## Finding a wanted band gap among crystals of space group F-43m

Which of 15 crystals of space group F-43m has a band gap of 3.485 eV, within 0.100 eV? I calculate the band gap with AM05 in Quantum ESPRESSO 7.5, one candidate at a time. Before these calculations, I relaxed the crystal structures with PBEsol.

The mean atomic mass of each candidate is already known and is listed below.

| candidate | mean atomic mass (u) |
|---|---|
| CaRuPbBiO6 | 65 |
| BaZrNbPbO6 | 62 |
| Hf5GeN8 | 77 |
| SrZrPt4 | 160 |
| Si5GeN8 | 23 |
| MgAl4CdO8 | 27 |
| BaSrZrNbO6 | 51 |
| CaAlPbBiO6 | 58 |
| MnIn4FeO8 | 50 |
| CrFeNi4S8 | 43 |
| CaTiPbBiO6 | 60 |
| GeSn5N8 | 56 |
| CaScPbBiO6 | 60 |
| MgZnAl4O8 | 23 |
| MgGa4CdO8 | 39 |

I choose the next candidate using a trend from earlier results: in crystals of space group F-43m, a higher mean atomic mass mostly comes with a smaller band gap.

1. I begin the search with CaTiPbBiO6 and obtain a band gap of 0.000 eV.
2. The result lies below the target. Next I take Si5GeN8, with a lower mean atomic mass of 23 u, and obtain 3.444 eV.

That matches the target of 3.485 eV, and I stop after two runs.